At which biaxial strain in the (100) plane the volume per atom of Si5GeSn2 (Pm) reaches 24.603 Å³, within 0.060 Å³, is determined below by a series of SevenNet-l3i5 calculations in SevenNet. The available runs are restricted to the settings 0, +1.5, +3 and +4.5 %.

Starting at 0 %, the calculation returns 24.218 Å³. The last value was too low. Because stretching a crystal usually gives it more volume, the search continued at +1.5 %, where the value is 24.634 Å³.

The value is within the tolerance of the target, so the search stops here, after two runs in total. The setting for exactly 24.603 Å³, interpolated between the runs, is about +1.39 %.